# A target effective electron mass among crystals that contain zirconium

The aim is an effective electron mass of 0.470 mₑ (within 0.070 mₑ) among 15 crystals that contain zirconium. GLLB-SC calculations in GPAW 26.7.0 treat one candidate at a time. Geometry relaxation had been carried out with PBEsol before these calculations.

Earlier calculations give the minimum direct gap of each candidate, as listed below.

| candidate | minimum direct gap (eV) |
|---|---|
| Zr3HfO8 (Pmm2) | 7.366 |
| CaZrAl2O6 (R32) | 6.511 |
| ZrSnS4 (I-4) | 2.985 |
| Ba2ZrTiO6 (Amm2) | 5.344 |
| ZrGe2N4 (R3m) | 1.987 |
| ZrO2 (P2_1/c) | 6.694 |
| ZrS2 (P4_2/nmc) | 1.910 |
| ZrHfN2F2 (P-4m2) | 6.302 |
| ZrSnS4 (Imma) | 1.313 |
| BaZrO3 (cubic perovskite) | 6.367 |
| ZrHfTi2S8 (Pm) | 1.221 |
| ZrPdSn (half-Heusler) | 1.139 |
| ZrGePb2N4 (Cm) | 3.656 |
| ZrHf3O8 (Amm2) | 7.732 |
| BaZrCl2O2 (P4mm) | 4.487 |

Earlier results for crystals that contain zirconium indicate that those with a larger minimum direct gap mostly have a larger effective electron mass, which is used to guide the search. For ZrHf3O8, the first candidate, the calculated effective electron mass is 1.196 mₑ. Since the value is too high, Ba2ZrTiO6 is tried next, having a smaller minimum direct gap of 5.344 eV. It yields 2.903 mₑ. With Ba2ZrTiO6, the rule of thumb based on minimum direct gap fails, and the result moves away from the target. The search continues. Next is ZrPdSn, whose minimum direct gap of 1.139 eV is smaller. Its result is 0.431 mₑ. With this, the crystal sought is found after three runs.